**Finding the biaxial strain in its plane that gives ZrSn3S8 (single layer) a chosen electron affinity**

Which biaxial strain in its plane gives ZrSn3S8 (single layer) an electron affinity of 6.00 eV? A deviation of up to 0.01 eV is accepted. The electron affinity is calculated with PBEsol in Quantum ESPRESSO 7.5. Calculations can be done for -2.4, -1.2, 0, +1.2 and +2.4 % and for no other setting.

A first calculation at 0 % gives 5.91 eV. This is too low. With a single run the direction is unknown, so we test -2.4 % and get 5.78 eV. By a linear estimate, the target lies at about +1.7 %. The closest available setting is +1.2 %, and it gives 5.96 eV. A straight line through the last two results points to +2.0 %. The nearest setting we can use is +2.4 %. It gives 6.00 eV. That is within the tolerance, so no further run is needed. Total: four runs.